**Finding the strain along [11-20] under uniaxial stress that gives Zr3HfTi2N6 (P-3m1) a chosen density**

Which strain along [11-20] under uniaxial stress gives Zr3HfTi2N6 (P-3m1) a density of 7.654 g/cm³, within 0.004 g/cm³? Calculations with SevenNet-l3i5, carried out in SevenNet, settle this. Calculations are available only at 0, +1, +2 and +3 %.

The first setting tried is 0 %. It gives 7.736 g/cm³. So far the value is too high. The relevant fact is that stretching a crystal usually lowers its density. Accordingly, +2 % is tried next. Its result is 7.680 g/cm³. A linear estimate based on the two most recent runs gives about +2.9 %. The nearest setting available is +3 %, and the result there is 7.652 g/cm³. This lies within the tolerance of the target, and the search ends.